At which biaxial strain in the (001) plane does NiPd2PtSi4 (Pm) attain a mean nearest-neighbour distance of 2.350 Å, within a tolerance of 0.001 Å? Calculations with LDA in Quantum ESPRESSO are used to answer this. The set of admissible settings is restricted to -2, -1, 0, +1 and +2 %.

The first run, at 0 %, gives 2.354 Å. At this stage the result is too high. It is known that stretching a crystal usually moves its atoms apart. The search therefore moves to -1 %, where the calculated value is 2.352 Å. From the last two points, a linear estimate puts the target at roughly -2.0 %. Using -2 %, the nearest available setting, the calculation gives 2.349 Å. This value agrees with the target of 2.350 Å within the tolerance, so no further run is required.